**The biaxial strain in the (001) plane required for a chosen volume per atom in AlInAsP (Pmm2)**

In this exercise, the biaxial strain in the (001) plane is varied until the volume per atom of AlInAsP (Pmm2) equals 23.63 Å³ within 0.03 Å³. The values are calculated with PBEsol using GPAW. Calculations are available only at the following settings: -1.5, -0.75, 0, +0.75 and +1.5 %.

A first calculation at -0.75 % gives a value of 23.82 Å³.

Because stretching a crystal usually gives it more volume, a result that is too high tells us on which side of the current setting to look. The next run uses -1.5 % and yields 23.65 Å³.

This lies within the tolerance of the target, and the search ends here after two runs.